### Finding the pressure that gives TiSnPb2O6 (P4mm) the wanted density

To find out at which pressure the density of TiSnPb2O6 (P4mm) equals 9.26 g/cm³ within 0.03 g/cm³, a series of PBEsol runs was made in GPAW 26.7.0. Keep in mind that results exist only at 0, 3, 6 and 12 GPa.

A first calculation at 0 GPa comes out at 8.65 g/cm³.

The value so far is too low. Since pressure raises the density, the next setting to try is 3 GPa, which gives 8.84 g/cm³.

The last two points, joined by a straight line, hit the target at about 9.6 GPa. At 12 GPa, the nearest setting on offer, the result is 9.28 g/cm³.

This lands within the tolerance around the target of 9.26 g/cm³, so no further runs are needed.